Among 14 crystals that contain potassium, one is sought whose formation energy is -1.2558 eV/atom within 0.1000 eV/atom. Calculations with PET-MAD-S 1.6+D3(BJ) in UPET are run on one candidate after another. For reference, the table below gives the volume per atom of the candidates, taken from earlier calculations.

```
candidate         structure  volume per atom (Å³)
KMgF3      cubic perovskite                  12.4
CsK2Bi              Heusler                  40.1
K3PS4                 I-42m                  32.8
CsKH2F4                I422                  15.9
Rb5KF6                 C2/m                  21.3
KYI2F2                  R3m                  26.8
KLaBr4                 R-3m                  34.6
KHF2                 I4/mcm                  13.0
CsK2P               Heusler                  32.4
K5LiS3                P-62m                  30.3
K2CdCl2F2            P4/mmm                  25.1
K5AuSbP              P6_3mc                  34.9
KLaBr3Cl                R3m                  33.4
K2GeF6                P-3m1                  13.6
```

Earlier results for crystals that contain potassium show that those with a larger volume per atom mostly have a higher formation energy. We use this to choose the next candidate.

The first candidate is K5AuSbP. Its formation energy comes out at -0.5642 eV/atom.

Since the result is too high, we turn to K5LiS3, which has a smaller volume per atom (30.3 Å³). It gives -1.2611 eV/atom.

Found it after two runs. The search ends.